At which biaxial strain in the (010) plane does the mean nearest-neighbour distance of Sc2Pt3Si2 (Pbam) reach 2.531 Å, within 0.001 Å? Calculations with PET-OMAD-S in UPET are used to answer this question. Within this study, a crystal can be computed at 0, +0.75, +1.5 and +2.25 % only.

The first run, at 0 %, gives 2.518 Å. It is well established that stretching a crystal usually moves its atoms apart. As the current result was too low, the setting +1.5 % was the sensible next choice, and it returned 2.526 Å.

Drawing a straight line through the last two points places the target near +2.44 %. The run is made at +2.25 %, the nearest possible setting, and returns 2.531 Å. The value is acceptably close to 2.531 Å, and no further runs are required.